One at a time, 11 crystals of four elements are examined with PBE+D3(BJ) in the unnamed code to find a crystal whose Young's modulus comes to 246.7 GPa, within 2.0 GPa. The following table gives the volume per atom for every candidate, taken from earlier calculations.

```
candidate           volume per atom (Å³)
Bi2Sb2Te3S3 (C2/m)                28.929
LaYGeI2 (P2/m)                    34.077
Zr4Te3Se3S2 (P3m1)                25.275
ZrSnSe2S2 (P3m1)                  23.782
PtW3Se6S2 (P3m1)                  19.351
ZrHf2Se2S4 (Cm)                   22.629
ZrPtSe2S2 (P-3m1)                 20.988
BiSbS2I2 (Pmn2_1)                 29.381
Li3Al2GaS6 (C2)                   18.500
Ba2ZrHfO6 (P4/mmm)                14.746
YBiS2O (P4/nmm)                   21.070
```

For crystals of four elements, earlier work suggests a general tendency: where the volume per atom is larger, the Young's modulus is mostly lower. The search makes use of this.

The first candidate is Bi2Sb2Te3S3, whose Young's modulus comes out as 52.5 GPa. The last result lies below the target, which points to a crystal with a smaller volume per atom. Ba2ZrHfO6, at 14.746 Å³, produces 246.1 GPa. This crystal fulfils the requirement, and no further candidates need to be examined.